### Adjusting the biaxial strain in the (010) plane to set the density of TaWMo2S8 (Imm2)

Let us ask at what biaxial strain in the (010) plane the density of TaWMo2S8 (Imm2) equals 6.060 g/cm³, allowing a tolerance of 0.020 g/cm³. The answer comes from calculations with r2SCAN+D3(BJ), made in the unnamed code. Only a discrete set of settings can be examined here, namely 0, +1.2, +2.4 and +3.6 %.

Starting at +3.6 %, we find 5.811 g/cm³.
It helps here to recall that stretching a crystal usually lowers its density. The value obtained so far is too low, so the next run uses +2.4 %, on the side this indicates, and yields 5.927 g/cm³.
The last two runs, joined by a straight line, point to roughly +1.0 %. At +1.2 %, the nearest available setting, the result is 6.048 g/cm³.
With this result inside the tolerance, the search is complete. It took three runs.